## Strain along [001] under uniaxial stress as a control parameter for the minimum direct gap of ScGaO3 (Pnma)

At which strain along [001] under uniaxial stress does ScGaO3 (Pnma) reach a minimum direct gap of 4.124 eV, within 0.009 eV? We determine this by optB88-vdW calculations with CP2K. Structural relaxation was done beforehand, with PBE. No settings other than -1.5, -0.75, 0, +0.75 and +1.5 % can be used for a run.

At 0 %, the first calculation gives 4.052 eV. The result lies below the target. Since one run gives no direction, we probe at -1.5 % and get 4.139 eV.

The target lies between the results at -1.5 % and 0 %, so we try -0.75 %, which lies between them. It gives 4.096 eV. No available setting meets the tolerance. The target of 4.124 eV falls between the results for the neighbouring settings -1.5 % and -0.75 %, yet both miss it by too much. Closest is -1.5 %, which gave 4.139 eV. Interpolating linearly between the two results, the target would be reached at about -1.24 %.